**Selecting one of the crystals that contain tin by its density**

Goal: a density of 7.130 g/cm³, within 0.080 g/cm³. Candidates: 11 crystals that contain tin. Method: rev-vdW-DF2 in VASP, one candidate per run. Each candidate has a known mean atomic mass, as follows:

```
candidate            mean atomic mass (u)
MgZnSn2H6 (Amm2)                     33.3
BaSn2O3 (P4/nmm)                     70.5
GeSn3C2 (P3m1)                       75.5
Zr2Sn3Se10 (C2/m)                    88.6
MoSnS4 (P-6m2)                       57.1
ZrTiSn2Se4S4 (P3m1)                  68.4
TaSnSe2S2 (P3m1)                     87.0
Mo3SnTe6Se2 (Cm)                    110.8
In2GeSnTe5 (R3m)                    117.7
Sn5TeSe8S (P3m1)                     92.3
Si7Ge4SnC4 (P3m1)                    40.9
```

Among crystals that contain tin, earlier results link mean atomic mass and density: those with a higher mean atomic mass mostly have a higher density. This helps us pick. The search begins with Si7Ge4SnC4, which gives 4.353 g/cm³. Too low. We move to a higher mean atomic mass and pick Mo3SnTe6Se2, whose mean atomic mass is 110.8 u. This gives 7.097 g/cm³. This is the crystal we wanted. It took two runs.